# A target maximum gap near the Fermi level among point defects in crystals that contain aluminium

Let's search 10 point defects in crystals that contain aluminium for one whose maximum gap near the Fermi level comes to 3.542 eV, within 0.100 eV, calculating one candidate at a time with PBE in Quantum ESPRESSO.

From earlier calculations we already know the change in volume per atom of each candidate:

```json
[
  {"candidate": "Al2HgS4", "crystal structure": "spinel", "defect": "6.25% Co", "change in volume (%)": -0.952},
  {"candidate": "AlAs", "crystal structure": "zinc blende", "defect": "Te-doped, cell of 32 atoms", "change in volume (%)": 1.403},
  {"candidate": "NaLiAl2O4", "crystal structure": "Pc", "defect": "Mg-doped, cell of 32 atoms", "change in volume (%)": 1.581},
  {"candidate": "Al3InN4", "crystal structure": "P3m1", "defect": "Zn-doped, cell of 32 atoms", "change in volume (%)": -2.087},
  {"candidate": "AlGa4As4P", "crystal structure": "R3m", "defect": "Sb-doped, cell of 30 atoms", "change in volume (%)": 1.560},
  {"candidate": "YSc2AlN4", "crystal structure": "C2/m", "defect": "12.5% Zr, +1% biaxial strain in the (100) plane", "change in volume (%)": 0.128},
  {"candidate": "LaYAl2O6", "crystal structure": "R32", "defect": "Ba-doped, cell of 40 atoms", "change in volume (%)": 1.776},
  {"candidate": "RbKAl2Ge2O8", "crystal structure": "P3", "defect": "12.5% H", "change in volume (%)": 6.357},
  {"candidate": "Al2PN", "crystal structure": "Cm", "defect": "O-doped, −2.25% biaxial strain in the (10-10) plane, cell of 32 atoms", "change in volume (%)": -1.599},
  {"candidate": "AlInP2", "crystal structure": "R3m", "defect": "Sn-doped, cell of 52 atoms", "change in volume (%)": 0.326}
]
```

Earlier results for point defects in crystals that contain aluminium show that those with a larger change in volume per atom mostly have a larger maximum gap near the Fermi level, so we use that to choose.

First up is Te-doped AlAs, at 1.226 eV.

Below the target. Next is Ba-doped LaYAl2O6, whose change in volume per atom is larger at 1.776 %, giving 4.374 eV.

That is too high, so a crystal with a smaller change in volume per atom comes next: Sb-doped AlGa4As4P, with a change in volume per atom of 1.560 %. It gives 0.329 eV.

The result lies below the target. The next candidate therefore has a larger change in volume per atom, namely Mg-doped NaLiAl2O4 at 1.581 %, and gives 3.599 eV.

This is the crystal that meets 3.542 eV, and we stop.